This search aims to find which of 11 crystals of space group Pnnm that contain selenium reaches a volume per atom of 13.8 Å³, to within 0.4 Å³. The calculations use PBEsol in VASP, one crystal after another.

Each candidate comes with a known mean atomic mass, collected in the table below.

```
candidate      mean atomic mass (u)
LaAuSe2                      123.46
CuSe2                         73.83
CoSe2                         72.29
GaSe                          74.35
In4Se3                        99.46
FeHSe2                        53.70
RuSe2                         86.34
Ba2CoSe2Cl2O6                 50.65
OsSe2                        116.06
FeSe2                         71.26
InSe                          96.90
```

Earlier results for crystals of space group Pnnm that contain selenium offer a useful guide: among them, a higher mean atomic mass mostly goes with a larger volume per atom. That pattern shapes the choice of which candidate to try.

For CuSe2, the first crystal tried, the result is 18.9 Å³. That is too high, so the next candidate should have a lower mean atomic mass: FeHSe2, with 53.70 u. It gives 13.6 Å³. The result sits close enough to the target to settle the matter, and the search ends with this crystal after two runs.